Among 9 films that contain molybdenum, we search for one whose surface energy equals 2.35 J/m² to within 0.05 J/m². Each candidate is calculated in turn with SevenNet-0 in SevenNet 0.13.0. Earlier calculations provide the mean nearest-neighbour distance for all of the candidates, summarised in the table that follows.

\begin{tabular}{lrrr}
\hline
candidate & crystal structure & film & mean nearest-neighbour distance (Å) \\
\hline
VCrMo2N4(11-20) & P-3m1 & 7.0 Å & 1.9816 \\
W5Mo(010) & Cmmm & 4.5 Å & 2.5018 \\
Mo2SiC(100) & Pmn2\_1 & 6.0 Å & 2.1134 \\
W2Mo(10-10) & CdI2 type & 7.7 Å & 2.4496 \\
TiCo2MoSi2(100) & Pmn2\_1 & 3.6 Å & 2.3307 \\
MoGeO4(010) & Cmmm & 13.4 Å & 1.9141 \\
Ta3WMo2(110) & P4/mmm & 9.0 Å & 2.7163 \\
FeMo2(001) & Fmmm & 12.9 Å & 2.5070 \\
TiMo3N2(100) & Imm2 & 4.2 Å & 2.0494 \\
\hline
\end{tabular}

Earlier results for films that contain molybdenum show that those with a larger mean nearest-neighbour distance mostly have a higher surface energy. This trend guides the choice among the candidates.

The first candidate is TiMo3N2(100), and its surface energy comes out as 1.76 J/m². As the value is too low, the next candidate should have a larger mean nearest-neighbour distance. For Mo2SiC(100), with 2.1134 Å, the calculation gives 2.35 J/m². Since this result falls within the tolerance, this is the crystal that was sought, found after two runs.